Calculations with PBEsol in VASP show at which strain along [0001] under uniaxial stress the maximum zone-centre phonon frequency without LO shift of LiNbO3 (R3c) comes to 879.35 cm⁻¹, within 0.50 cm⁻¹. The calculations can be done at -1.6, -0.8, 0, +0.8 and +1.6 % only.

The first run, at 0 %, gives 876.96 cm⁻¹. This value is too low. With only one run, the direction is open. A second run at +0.8 % gives 874.53 cm⁻¹. The last two runs define a straight line. It meets the target near -0.79 %. The nearest setting we can use is -0.8 %, which gives 879.14 cm⁻¹. The target of 879.35 cm⁻¹ is reached at -0.8 %, with 879.14 cm⁻¹.